Calculations with PBEsol in VASP are used to find the biaxial strain in the (0001) plane that gives La2SnPbO6 (R-3) a mean nearest-neighbour distance of 2.1691 Å, with a tolerance of 0.0020 Å. Runs are available at -1, 0, +1 and +2 % and at no intermediate or further settings.

A first run at 0 % results in 2.1799 Å. The result so far is too high. Since stretching a crystal usually moves its atoms apart, the next run used -1 %, which gave 2.1693 Å. This is sufficiently close to the target of 2.1691 Å, so the search ends after two runs.